AuPd (R-3m): finding the biaxial strain in the (10-10) plane that gives the wanted volume per atom

This report tracks a search: we vary the biaxial strain in the (10-10) plane for AuPd (R-3m) until its volume per atom reaches 16.01 Å³ within 0.02 Å³, calculating with PBEsol in GPAW. We restrict the search to 0, +0.75, +1.5 and +2.25 %, since the setup allows runs at these settings only.

At 0 %, the first calculation yields 15.92 Å³. The current value is too low, and stretching a crystal usually gives it more volume. The next run therefore uses +0.75 % and returns 16.02 Å³.

This falls within the tolerance, which completes the search in two runs. If we interpolate between the runs, exactly 16.01 Å³ falls at about +0.675 %.